The transverse speed of sound of AlGa4Sb5 (Imm2) versus the share of Sb replaced by As, and where it meets the target

Using MACE-MPA-0 in MACE, I searched for the share of Sb replaced by As at which AlGa4Sb5 (Imm2) has a transverse speed of sound of 2.40 km/s, within 0.02 km/s. The available runs are at 40, 60, 80 and 100 %, and computing at any other setting was not possible.

I began at 100 % and got 2.65 km/s. With the first run at the end of the range already too high, the search could only move one way. Running 80 % gave 2.49 km/s. Based on a straight line through the previous two runs, about 69 % should do it. Running at 60 %, the nearest option, gives 2.40 km/s. With that, the target is met within tolerance and no further runs are needed.